### Target transverse strain for W2MoSi5Ge (Cm): a search over the strain along [001] under uniaxial stress

To find the strain along [001] under uniaxial stress for which the transverse strain of W2MoSi5Ge (Cm) is -0.55 % (within 0.10 %), I ran a series of SevenNet-0 calculations in SevenNet. Only -3, -1.5, +1.5 and +3 % can be used as settings.

The first run, at -3 %, gives 1.08 %. I found the value to be too high. As a crystal that is stretched in one direction usually shrinks across it, the next setting to try was +1.5 %, and it gave -0.52 %. The value is within the tolerance, so the search was complete after two runs.